The aim was to identify, among 13 films that contain carbon, a crystal whose work function equals 3.44 eV to within 0.04 eV. Calculations at the PBEsol level were run with Quantum ESPRESSO for one candidate at a time. The candidates are listed below together with their mean nearest-neighbour distance, taken from earlier calculations.

```
candidate         crystal structure    film  mean nearest-neighbour distance (Å)
Hf4Al2CN(11-20)               P-3m1   8.0 Å                                2.307
Zr5CN4(100)                    C2/m   9.3 Å                                2.166
HfC(001)                  rock salt   6.9 Å                                2.256
NbSiC2(11-20)                P6_3mc   8.0 Å                                1.902
Nb2CrCN2(010)                  Imm2   4.3 Å                                2.043
TaC(11-20)                  WC type   7.6 Å                                2.136
YNi2B2C(100)                 I4/mmm   3.5 Å                                1.797
Ti4AlCdC2(11-20)              P-6m2   4.6 Å                                2.219
ZrHf2CN(11-20)                  R3m   8.1 Å                                2.138
Ti2NbW3C6(010)                 C2/m  13.8 Å                                2.118
ZrHfCN(010)                  P2_1/m   6.5 Å                                2.134
Zr2SeC(11-20)                  R-3m   3.5 Å                                2.245
TiTa2C3(10-10)                P-3m1   5.4 Å                                2.013
```

Among films that contain carbon, a larger mean nearest-neighbour distance has mostly been found together with a smaller work function in earlier results. The choice of the next candidate is guided by this.

The first candidate was NbSiC2(11-20), for which a work function of 3.86 eV was obtained. The value exceeds the target. Accordingly, Nb2CrCN2(010), whose mean nearest-neighbour distance is larger at 2.043 Å, was calculated next and yielded 3.62 eV. A linear estimate from the last two results indicated a mean nearest-neighbour distance of about 2.149 Å. The nearest remaining candidate, ZrHf2CN(11-20) (2.138 Å), yielded 3.43 eV. The search was concluded with ZrHf2CN(11-20), whose value of 3.43 eV meets the target of 3.44 eV. Altogether, three runs were needed.